# Determination of the biaxial strain in the (0001) plane that gives Mn2CoNiGe2 (P-6m2) a specified maximum atomic spin moment

The search concerns Mn2CoNiGe2 (P-6m2) and asks which biaxial strain in the (0001) plane brings its maximum atomic spin moment to 2.446 μB, within 0.005 μB. The answer is obtained from PBEsol calculations in GPAW 26.7.0. Calculations are available only at -1.5, -1, -0.5 and 0 %.

A first calculation at 0 % yields 2.472 μB. A value that is too high at the very edge of the range leaves only one direction open. Accordingly, −1 % is tried next, with a result of 2.412 μB.

A linear estimate from the last two runs places the target at about −0.43 %. The run is made at −0.5 %, the nearest available setting, and gives 2.443 μB. This is within the tolerance of the target, and the search ends here.